A volume per atom to order: picking from crystals that contain arsenic

One by one, 10 crystals that contain arsenic can be calculated with PET-MAD-S 1.6 in UPET. The question is which of them has a volume per atom of 20.579 Å³, within 0.600 Å³.

For each candidate, the table below gives its mean atomic mass, which is known beforehand.

| candidate | mean atomic mass (u) |
|---|---|
| RbAsTe2 (P4/mbm) | 103.9 |
| GaIn2As2N (P3m1) | 77.2 |
| In2AsN (P-4m2) | 79.6 |
| Ga2CuAsS2 (I-4m2) | 57.0 |
| AlBSbAs (Pmc2_1) | 58.6 |
| Al2SbAs2P (Imm2) | 59.4 |
| In6AsP5 (Cm) | 76.6 |
| Ga5In3As8 (P3m1) | 80.8 |
| GaIn3Sb2As2 (Fmm2) | 100.9 |
| CsY2AsC (P4mm) | 79.5 |

Within crystals that contain arsenic, earlier results link a higher mean atomic mass to a larger volume per atom in most cases. That link steers the choice.

1. First up is GaIn2As2N, which gives 21.898 Å³.
2. The value is above the target, so the next choice is Al2SbAs2P, with a lower mean atomic mass of 59.4 u, and it gives 25.390 Å³.
3. The result for Al2SbAs2P moved away from the target, against the rule of thumb, so mean atomic mass is not all that counts. The search continues. Since the result is too high, the search turns to Ga2CuAsS2, whose mean atomic mass is lower at 57.0 u. Its result is 20.102 Å³.

This crystal meets the target, and the search stops here.